To find the strain along [110] under uniaxial stress at which N (Pa-3) attains a minimum direct gap of 7.13 eV, within 0.01 eV, we performed a series of rev-vdW-DF2 calculations with VASP. Since runs are possible only at -3.6, -2.4, -1.2 and 0 %, the answer is restricted to these values.

Starting at -1.2 %, we obtain 7.10 eV.

The result lies below the target. Because one run alone does not indicate the direction of change, we carried out a second calculation at -2.4 %, which yields 7.04 eV.

The previous step took the value further from the target, and the next calculation was therefore made at 0 %, on the other side. It yields 7.13 eV.

The result is thus within the tolerance, and the search concluded after three runs in total.